ZnSiO3 (R32): the biaxial strain in the (0001) plane required for a specified band gap

To locate the biaxial strain in the (0001) plane giving a band gap of 3.265 eV (within 0.009 eV) for ZnSiO3 (R32), a series of PBEsol calculations was run in CP2K 2026.2. The grid of settings comprised -1.5, -1, -0.5 and 0 % only.

The first run, at 0 %, gave 3.079 eV. Since the result from the extreme setting used first was too low, all remaining candidates lay on one side of it. The run with -0.5 % followed and yielded 3.143 eV. A linear estimate from the last two runs placed the target near -1.45 %, so the next run was made at -1.5 %, the closest available setting. It gave 3.260 eV. This was within the tolerance, and the search ended.